Using Stillinger-Weber in LAMMPS, we determine the share of Hg replaced by Cd at which HgTe (zinc blende) attains a density of 6.1 g/cm³, to within 0.1 g/cm³. We compute this quantity only at 0, 25, 50, 75 and 100 %.

The search begins at 25 %, which yields 7.5 g/cm³. This is too high, and a single run does not show which way to go, so we add a second run at 50 %, which gives 7.0 g/cm³.

From a linear estimate, the target lies at about 95 %. The nearest setting we can use is 100 %, and it yields 5.9 g/cm³. Since the results at 50 % and 100 % bracket the target, we choose 75 %, between them, and obtain 6.4 g/cm³. The results for 75 % and 100 % enclose the target of 6.1 g/cm³, but the available settings do not allow a closer approach. The nearest result comes from 100 % and equals 5.9 g/cm³. Linear interpolation gives an estimate of about 90 % for the target.

The following table collects every run in the order we carried it out.

| share replaced (%) | density (g/cm³) |
|---|---|
| 25 | 7.5 |
| 50 | 7.0 |
| 100 | 5.9 |
| 75 | 6.4 |